For MgO (rock salt), the strain along [111] under uniaxial stress is adjusted until the calculated band gap lies within 0.010 eV of 5.450 eV. All runs use rSCAN in GPAW 26.7.0. Runs can be performed at 0, +0.75, +1.5 and +2.25 %, and at no other setting.

Run 1: at +0.75 %, result 5.620 eV.

The value is above the target. To find which way the setting must move, a second run is made at +2.25 %, which gives 5.453 eV. The tolerance is met, and no further runs are needed. The search took two runs.